For Sr2Ca2As2O (Cmm2), we look for the biaxial strain in the (100) plane that gives a volume per atom of 25.2 Å³, accepting a deviation of 0.1 Å³. The runs are done with UPET at the PET-OMAD-S level. The runs can only be carried out at the following settings: -2, -1, 0, +1 and +2 %.

Run 1 is made at 0 %. Result: 24.4 Å³. Known from physics: stretching a crystal usually gives it more volume. With the current value too low, the search moves to +1 % and obtains 24.8 Å³. Drawing a straight line through the last two results, we expect the target near +2.0 %. The closest setting we can use is +2 %. It gives 25.2 Å³. The result is within the tolerance, which completes the search. In total we made three runs.